**Searching among crystals that contain aluminium for a chosen elastic constant C11**

Here 10 crystals that contain aluminium are screened for an elastic constant C11 of 318.11 GPa, within 7.00 GPa. The elastic constant C11 of each candidate is computed separately with PET-OMat-S in UPET. The table below lists the formation energy for each candidate. The values come from earlier calculations.

```
candidate       structure  formation energy (eV/atom)
V2AlFe3            P4/mmm                       -0.29
Al2Cu3Ru3            R-3m                       -0.09
AlCoAgIr            F-43m                        0.00
TiAl3Ni3Mo            R3m                       -0.34
Y3Sc2AlN6            P3m1                       -1.64
Ti4AlCoN2           P-6m2                       -1.09
Al7Ag                R-3m                       -0.01
Y2ScAlIn4N8          P3m1                       -0.69
HfAlCu       half-Heusler                       -0.26
BaTaAl4Au4           P4mm                       -0.27
```

Earlier results for crystals that contain aluminium show that those with a higher formation energy mostly have a lower elastic constant C11. This guides the choice of candidates. The first candidate is Y2ScAlIn4N8. Its elastic constant C11 comes out as 187.54 GPa. Since the result is too low, Y3Sc2AlN6 is chosen next for its lower formation energy of -1.64 eV/atom. It yields 319.28 GPa. With this result, the target of 318.11 GPa is met within the tolerance. The crystal sought has thus been found.